The target is a change in volume per atom of -2.51 % for Al4GaAsP4 (R3m), with a tolerance of 0.30 %. The setting to be varied is the pressure. All runs use GFN1-xTB in tblite. Calculations are available only at the following settings: 2, 4, 6 and 8 GPa.

We begin at 4 GPa. The result is -4.96 %.

The value is below the target. The direction to move is not yet known, so we try 8 GPa. The result is -8.76 %.

Drawing a straight line through the last two points, we expect the target near 1.4 GPa. The run at 2 GPa, the nearest setting, gives -2.65 %.

This is within the tolerance. No further run is needed.